Search over share of V replaced by Nb for a chosen mean nearest-neighbour distance of V3Ni (Pm-3n)

Search over share of V replaced by Nb for V3Ni (Pm-3n): the mean nearest-neighbour distance should come to 2.37 Å within 0.01 Å. Calculations: SOGGA, VASP. The available settings are 0, 16.7, 66.7, 83.3 and 100 %, and no runs can be made at other values.

Run 1 at 66.7 % yields 2.50 Å.

Too high. One run does not show which way to go, so a second run is made at 83.3 %: 2.53 Å.

Wrong direction. Next run on the other side, at 16.7 %: 2.39 Å.

On a straight line through the last two runs, the target falls at about 7 %. The run at 0 %, closest to that, gives 2.37 Å.

This is within the tolerance, so the search ends.

Runs, in the order made:

```
share replaced (%)  mean nearest-neighbour distance (Å)
66.7                                               2.50
83.3                                               2.53
16.7                                               2.39
0                                                  2.37
```